# The mean nearest-neighbour distance of Si4Sn3C (Pm) as we varied the pressure

We wanted to find the pressure at which Si4Sn3C (Pm) had a mean nearest-neighbour distance of 2.222 Å, give or take 0.001 Å. For that we ran r2SCAN+rVV10 in VASP 6.6.1. Only the settings 0, 0.5, 1 and 2 GPa are admissible for the calculations.

We started at 0 GPa and got 2.236 Å.

Since pressure usually brings the atoms closer together, and our value was too high, we went to 0.5 GPa next. It came out at 2.232 Å.

Going by a straight line through the two latest results, the target sat at roughly 1.75 GPa. The closest setting on offer was 2 GPa, which came out at 2.221 Å.

That was within the tolerance, so we stopped there.

All of the runs from above are collected in the table below, first to last.

```
pressure (GPa),mean nearest-neighbour distance (Å)
0,2.236
0.5,2.232
2,2.221
```